The mean nearest-neighbour distance of crystals that contain sulfur and a search for a chosen value

In this part I wanted to find out which of 12 crystals that contain sulfur has a mean nearest-neighbour distance of 2.2504 Å, within 0.0200 Å. I calculated the mean nearest-neighbour distance for one candidate at a time with optB88-vdW in VASP 6.6.1.

The candidates and their known mean atomic mass are given in the following table.

\begin{tabular}{lrr}
\hline
candidate & structure & mean atomic mass (u) \\
\hline
Cd2SeS & R-3m & 84.0 \\
SrCd2S3 & Cmmm & 68.1 \\
AlCuS2 & R3m & 38.7 \\
Sn3SeS2 & P-3m1 & 83.2 \\
MoSnS4 & P-6m2 & 57.1 \\
Ge2BiSbS5 & P3m1 & 70.7 \\
HfS2 & Fd-3m & 80.9 \\
HfSeS & P3m1 & 96.5 \\
ZnS & P6\_3mc & 48.7 \\
SnS & Pnma & 75.4 \\
SiS2 & Ibam & 30.7 \\
Ga2TeS & P4/mmm & 74.8 \\
\hline
\end{tabular}

Earlier results for crystals that contain sulfur show that those with a higher mean atomic mass mostly have a larger mean nearest-neighbour distance. I used this to guide my choice.

My first calculation was for Cd2SeS, with a result of 2.7887 Å. The value was too high. I therefore picked AlCuS2, with a lower mean atomic mass of 38.7 u, and got 2.2439 Å. This crystal matches the target of 2.2504 Å within the tolerance, which ended my search.